Which of 9 crystals of space group P1 that contain sulfur has a formation energy of -0.50 eV/atom, within 0.01 eV/atom? To answer this, the formation energy is calculated for one candidate at a time with HSE06 in VASP 6.6.1.

Each candidate's volume per atom, from earlier calculations, appears in the table below.

```
candidate      volume per atom (Å³)
GaIn3S6                      26.065
Cu4SiGeS6                    18.117
ZnCu2GeS4                    18.874
CdCu2GeS4                    20.128
BeAg2SiS4                    19.302
AlGa3Te2Se2S2                27.649
Pt8SeS7                      17.332
Al3GaTe2Se2S2                27.366
Ga3InS6                      23.076
```

Guided by earlier results for crystals of space group P1 that contain sulfur, in which a larger volume per atom mostly came with a lower formation energy, the search picks its candidates accordingly. The first candidate is AlGa3Te2Se2S2, with a calculated formation energy of -0.73 eV/atom. The value is below the target. Moving to a smaller volume per atom, the search turns to CdCu2GeS4 (20.128 Å³), which gives -0.51 eV/atom. At -0.51 eV/atom, the result for CdCu2GeS4 lies within the tolerance, completing the search after two runs.